## The biaxial strain in the (001) plane at which Al3Cu2Ag (Fmm2) reaches a target volume per atom

This section records a search for the biaxial strain in the (001) plane that brings the volume per atom of Al3Cu2Ag (Fmm2) to 14.53 Å³, with a tolerance of 0.02 Å³. All runs use PBEsol in VASP 6.6.1. Calculations are available only at the following settings: -0.8, 0, +0.8 and +1.6 %.

The first setting tried is 0 %, and the value there is 14.67 Å³.

It is known that stretching a crystal usually gives it more volume. With the current value too high, the next run therefore uses -0.8 % and returns 14.54 Å³. That is close enough to 14.53 Å³, and no further runs are made. In total two runs were needed.